I had 10 crystals of space group Cmmm that contain tantalum and wanted one with a formation energy of 0.15 eV/atom, give or take 0.03 eV/atom. Using PET-OMAD-S in UPET 0.3.1, I calculated the formation energy for one candidate after another. Before choosing, it helps to look at the volume per atom of the candidates, which earlier calculations have already supplied. The table below gathers them.

| candidate | volume per atom (Å³) |
|---|---|
| TaNbMo2 | 16.335 |
| TaNb | 17.615 |
| HfTa | 19.215 |
| TaV | 15.449 |
| TaNbAl6 | 15.614 |
| TaMo3C4 | 10.369 |
| Ti2TaRu3 | 14.613 |
| TaV3C4 | 9.338 |
| TiTa | 16.982 |
| Ti6TaNbSi8 | 14.552 |

Earlier results for crystals of space group Cmmm that contain tantalum show that those with a larger volume per atom mostly have a higher formation energy, and I used this to guide my choice.

First up is TaNbMo2, with a formation energy of -0.08 eV/atom.

Falling short of the target, I turned to a crystal with a larger volume per atom, TaNb at 17.615 Å³. It gives 0.00 eV/atom.

The result is below the target, so I picked HfTa, whose volume per atom is larger at 19.215 Å³. It gives 0.14 eV/atom.

So this is the crystal the search was meant to find.